Screening crystals that contain magnesium by elastic constant C13

Which of 11 crystals that contain magnesium has an elastic constant C13 of 29 GPa, to within 1 GPa? We calculate the elastic constant C13 one candidate at a time with PET-MAD-S 1.6 in UPET 0.3.1.

The table below lists the volume per atom of each candidate, taken from earlier calculations.

```
candidate    structure  volume per atom (Å³)
MgZnSeS           P3m1                 22.79
MgSn3C4N8         R-3m                 14.82
Mg3ZnHg2Te6       P3m1                 33.51
MgHg2Te2Se        P3m1                 32.80
MgSiO3            R-3c                 10.48
Mg3Cd3Te5Se       P3m1                 33.36
MgSnTeC            R3m                 24.73
Mg2MoC2F         P-6m2                 12.01
MgPbS2            R-3m                 22.07
Mg2AuN             R3m                 14.28
MgTi4InC2        P-6m2                 15.12
```

In earlier results for crystals that contain magnesium, a larger volume per atom usually came with a lower elastic constant C13. The search makes use of this.

We start with MgPbS2, which gives 42 GPa. We need a lower value, so we choose MgHg2Te2Se with its larger volume per atom of 32.80 Å³. It gives 29 GPa. MgHg2Te2Se gives 29 GPa, which meets the target. We needed two runs.